Using PET-MAD-S 1.6 in UPET 0.3.1, we calculate the mean nearest-neighbour distance of 9 crystals that contain nitrogen one by one until one reaches 2.204 Å, within 0.010 Å.

The mean atomic mass of each candidate is already known and is listed in the table below.

```
candidate     structure  mean atomic mass (u)
ZrTaN2              P-6                  75.0
RbYCdN2            Ima2                  63.0
YScAl3GaN6           C2                  30.7
Ge5SnN8            R-3m                  42.4
ZrTi2N3            Immm                  38.2
TaNbN2               Pc                  75.5
HfSi2Ge2SnN8         Pm                  43.6
ZrNb2N3           P-3m1                  53.2
ScAl2N3          Cmc2_1                  23.5
```

Earlier data on crystals that contain nitrogen show a tendency that helps here. Those with a higher mean atomic mass mostly also have a larger mean nearest-neighbour distance, and the next candidate is chosen accordingly.

We begin with YScAl3GaN6. Its mean nearest-neighbour distance comes out as 2.052 Å. Because this is too low, we try HfSi2Ge2SnN8, which has a higher mean atomic mass (43.6 u), and obtain 1.806 Å. The rule of thumb fails for HfSi2Ge2SnN8, whose result lies further from the target. Something besides the mean atomic mass plays a part, and the search continues. Since the result lies below the target, we turn to a crystal with a higher mean atomic mass. This is TaNbN2, at 75.5 u, and it gives 2.206 Å. This is close enough to 2.204 Å, so this crystal is the answer to the search.